We want the biaxial strain in the (001) plane at which CaZrSi2 (Amm2) has a Fermi velocity of 4.099 ×10⁵ m/s, within 0.008 ×10⁵ m/s. To find it, runs are made with PBEsol in the unnamed plane-wave code. The choice of settings is limited to -1, 0, +1 and +2 %, and no further values can be calculated.

We begin at −1 %, which gives 4.133 ×10⁵ m/s. With the first setting already at the limit of the range and its result too high, every remaining candidate lies on one side. Next in line is +1 %, with a result of 4.048 ×10⁵ m/s. A straight line through the last two runs reaches the target at about −0.2 %. The nearest available setting is 0 %, which gives 4.104 ×10⁵ m/s. That is close enough to the target to count, and the search ends here.